### A crystal with a chosen ionisation energy among films that contain magnesium

There are 11 films that contain magnesium to choose from. We want one with an ionisation energy of 4.4 eV, give or take 0.1 eV. We calculate one candidate at a time with PBE in VASP.

For each candidate, the band gap is already known from earlier calculations. The table shows these values.

\begin{tabular}{lrrr}
\hline
candidate & crystal structure & film & band gap (eV) \\
\hline
Mg3TeSeS(11-20) & P3m1 & 6.4 Å & 2.3 \\
Mg3PN(100) & Pnma & 11.8 Å & 1.2 \\
Sr2MgWO6(100) & I4/m & 8.4 Å & 1.9 \\
Mg2ZnO3(001) & Immm & 18.2 Å & 1.5 \\
MgZrN2(11-20) & R-3m & 8.0 Å & 0.8 \\
Mg3Zn2O5(110) & I4/mmm & 6.4 Å & 2.1 \\
MgCdS2(11-20) & R-3m & 11.4 Å & 0.9 \\
MgSiP2(010) & Pna2\_1 & 12.1 Å & 1.7 \\
MgTa2O6(100) & P4\_2/mnm & 7.2 Å & 3.1 \\
MgZnCdO3(001) & – & 9 Å, Cd at the surface & 0.2 \\
Mg5Te2S3(100) & I-4m2 & 4.3 Å & 1.8 \\
\hline
\end{tabular}

Among films that contain magnesium, a larger band gap mostly goes with a higher ionisation energy. This is known from earlier results. It guided my choice.

For Mg3TeSeS(11-20), the first candidate, we get 5.6 eV. Since the result is too high, we look for a smaller band gap. Mg2ZnO3(001) has 1.5 eV. Its result is 4.4 eV. This is within the tolerance. So this crystal is the one, found after two runs.